### Adjusting the pressure to reach a required lattice parameter b of Cs2PbO3 (Cmc2_1)

For Cs2PbO3 (Cmc2_1), the pressure is sought at which the lattice parameter b comes to 7.6707 Å (within 0.0070 Å). Calculations with PBEsol+D3 in SIESTA were used for this. It should be kept in mind that calculations are possible at 0, 1, 2 and 4 GPa and at no other settings.

The first run, at 2 GPa, gives 7.6007 Å. The value so far is too low. Since pressure usually shortens the lattice parameters, the next run uses 0 GPa, which gives 7.6720 Å. That lies within the tolerance, and no further runs were needed.